## Tuning the volume per atom of MgSc (CsCl type) by strain along [110] under uniaxial stress

The aim was to find the strain along [110] under uniaxial stress at which the volume per atom of MgSc (CsCl type) reached 23.436 Å³, within 0.020 Å³. This was done with PBE calculations in CP2K. Runs were possible at -1.6, -0.8, 0, +0.8 and +1.6 % and at no intermediate or further settings.

Starting at -1.6 %, the first result was 23.194 Å³. At this stage the result was too low. It is known that stretching a crystal usually gives it more volume, so the search moved to -0.8 %. There the value was 23.265 Å³. Drawing a straight line through the last two results placed the target near +1.13 %. The closest setting available was +0.8 %, and it gave 23.433 Å³. This met the target within the tolerance, which concluded the search.